Using PBEsol in GPAW 26.7.0, we search for the pressure at which the lattice parameter c of BaO (NiAs type) equals 6.5728 Å, give or take 0.0100 Å. Calculations are available only at 0, 4, 8, 12 and 16 GPa, so the answer has to be one of these settings.

At 12 GPa, the starting point, the result is 6.3471 Å.

The value so far is too low. Since pressure usually shortens the lattice parameters, the next setting to try is 8 GPa, which gives 6.4073 Å.

A straight line through the last two runs reaches the target at about −3.0 GPa. The nearest available setting is 0 GPa, which gives 6.5681 Å.

We have thus reached 6.5728 Å within the tolerance, and the search finishes here.